**The band gap of Sr2HfTiO6 (P4mm) as a function of biaxial strain in the (001) plane, with a search for a target value**

Here I determine, with rev-vdW-DF2 calculations in CP2K 2026.2, the biaxial strain in the (001) plane at which Sr2HfTiO6 (P4mm) has a band gap of 2.59 eV within 0.01 eV. The calculations start from structures previously relaxed with PBEsol. My calculations cover 0, +1.5, +3 and +4.5 % and nothing else.

Starting at 0 %, I get 2.67 eV. At the extreme setting used first, the computed value is too high. The remaining settings lie on a single side, and +1.5 % is taken next. It gives 2.59 eV. With this, the search is done. The result is within the tolerance, and it took two runs.